Searching over the pressure to reach a target minimum optical phonon frequency for Al (P6_3/mmc)

The task was to find the pressure that brought the minimum optical phonon frequency of Al (P6_3/mmc) to 83.96 cm⁻¹, within 0.80 cm⁻¹. Each run was a PBEsol calculation done in GPAW. We restricted ourselves to 0, 1.5, 3 and 6 GPa, because no calculations could be carried out at any other setting.

Our first run was at 6 GPa. It gave 100.30 cm⁻¹. We had started at one end of the range, and the result there was already too high. Because no setting lay further out on that side, the search could only continue in the other direction. The next run used 3 GPa and returned 90.67 cm⁻¹. A straight line through the last two runs reached the target at about 0.9 GPa. The nearest setting available was 1.5 GPa, which gave 86.48 cm⁻¹. From the last two points, a straight line gave about 0.6 GPa for the target. The nearest available setting was 0 GPa. It gave 82.38 cm⁻¹. The search finished with no match. Between the neighbouring settings 0 GPa and 1.5 GPa the result passed through the target of 83.96 cm⁻¹, but neither run came within the tolerance. The closer of the two was 0 GPa, which gave 82.38 cm⁻¹. A straight line through both results reached the target at about 0.6 GPa.